**Search for a target electron affinity among films with (11-20) faces**

The aim is to find, among 15 films with (11-20) faces, one with an electron affinity of 2.923 eV to within 0.080 eV. Candidates are calculated one after another using HSE06 in VASP 6.6.1. For the relaxation of the structures, which was done first, PBEsol was used. Earlier calculations give the band gap of each candidate, as listed below.

| candidate | crystal structure | film | band gap (eV) |
|---|---|---|---|
| SnPbTe2(11-20) | R-3m | 9.0 Å | 1.065 |
| GdScO3(11-20) | – | 7 Å, Sc at the surface | 4.142 |
| MgZnCd2S4(11-20) | P3m1 | 10.0 Å | 3.204 |
| Mg5Si5Bi2As8(11-20) | – | 10 Å, Bi at the surface | 0.729 |
| AlSb(11-20) | – | 11 Å, Sb at the surface | 1.698 |
| BaHfN2(11-20) | R3m | 7.3 Å | 1.349 |
| Na2YBiS4(11-20) | – | 8 Å, Y at the surface | 3.466 |
| GaAs(11-20) | wurtzite | 8.0 Å | 2.065 |
| Si3Ge2Sn(11-20) | P3m1 | 8.1 Å, H-capped | 1.826 |
| MgCdTeS(11-20) | R3m | 8.6 Å | 2.774 |
| Hg2SeS(11-20) | P3m1 | 4.3 Å | 2.306 |
| ZnS(11-20) | R3m | 5.7 Å | 3.932 |
| BiP(11-20) | R3m | 12.2 Å | 0.480 |
| Al2GaSb3(11-20) | P3m1 | 8.7 Å | 1.252 |
| AlGaInSb3(11-20) | P3m1 | 4.4 Å | 1.791 |

Among films with (11-20) faces, a larger band gap has mostly gone with a smaller electron affinity in earlier results. The choice of candidate follows this.

The search starts with GdScO3(11-20), whose electron affinity is found to be 1.825 eV. Since the result falls short of the target, the next candidate is Hg2SeS(11-20), with a smaller band gap of 2.306 eV. Its result is 3.758 eV. Joining the last two results by a straight line gives a band gap of roughly 3.099 eV for the target. With a band gap of 3.204 eV, MgZnCd2S4(11-20) is the closest of those left, and its result is 3.485 eV. The value is above the target. Moving to a larger band gap, the search turns to ZnS(11-20) (3.932 eV), which gives 2.925 eV. In total four runs were needed to find the crystal that was looked for.